Search over 12 crystals of space group C2 for a band gap of 3.1 eV within 0.2 eV. Method: PBE in CP2K, one candidate per run. Each candidate's mean nearest-neighbour distance, taken from earlier calculations, is listed below.

\begin{tabular}{lr}
\hline
candidate & mean nearest-neighbour distance (Å) \\
\hline
LuScSi2O7 & 1.736 \\
Si3TeO8 & 1.660 \\
In3Cu7 & 2.656 \\
Sn2CO6 & 1.660 \\
TiC2O6 & 1.433 \\
Ge3Sn3N8 & 1.919 \\
ScTaGePb3 & 2.943 \\
TiNbSi2Ge2 & 2.606 \\
LuYSi2O7 & 1.751 \\
Ti2Si3Ge & 2.568 \\
Li4YNbO6 & 2.064 \\
Li2HfMoO6 & 1.974 \\
\hline
\end{tabular}

For crystals of space group C2, earlier results link a larger mean nearest-neighbour distance mostly to a smaller band gap. The next candidate is picked accordingly.

For Ge3Sn3N8, tried first, the band gap comes out at 0.4 eV. Too low, hence TiC2O6, with mean nearest-neighbour distance 1.433 Å, which is smaller. It gives 3.2 eV. The result meets 3.1 eV within the tolerance, and this crystal is the one looked for.